Task: find the pressure at which Ti6TaVC4 (Cm) has a lattice parameter b of 6.015 Å (tolerance 0.007 Å). Method: SevenNet-0, in SevenNet. Restriction: the setting is limited to 0, 3, 6 and 9 GPa.

At 0 GPa, the first run gives 6.060 Å. The value so far is too high. Since pressure usually shortens the lattice parameters, the next setting is 3 GPa, on the side this indicates. It gives 6.014 Å.

The target is 6.015 Å, and this result is within the tolerance. Total: two runs. Interpolation between the runs places exactly 6.015 Å at about 2.93 GPa.